The search covers 11 crystals that contain calcium. Maximum zone-centre phonon frequency without LO shift is calculated successively with LDA in VASP until a value within 30.00 cm⁻¹ of 218.04 cm⁻¹ is found. Earlier calculations give the following volume per atom for each candidate.

```
candidate  structure  volume per atom (Å³)
CaPd5         P6/mmm                  17.0
Ba2CaMoO6       I4/m                  14.1
CaTi2PbO6      I-42m                  11.3
Ca2ScTaO6     P4/mmm                  12.5
SrCaTe2         R-3m                  32.5
CaTl       CsCl type                  26.5
Ca2PI           R-3m                  27.4
CaZnSeS         P3m1                  25.0
CaAl2         I4/mmm                  20.9
CaCdSi2O6       C2/c                  11.8
SrCaTi2O6      I-42m                  11.1
```

In earlier results for crystals that contain calcium, volume per atom and maximum zone-centre phonon frequency without LO shift mostly move in opposite directions: a larger volume per atom means a lower maximum zone-centre phonon frequency without LO shift. This informs which candidate is tried.

Candidate 1: CaCdSi2O6, result 1057.27 cm⁻¹. This is too high, so a crystal with a larger volume per atom is next: SrCaTe2, with 32.5 Å³. It gives 200.61 cm⁻¹. This is the crystal being searched for, and the search ends.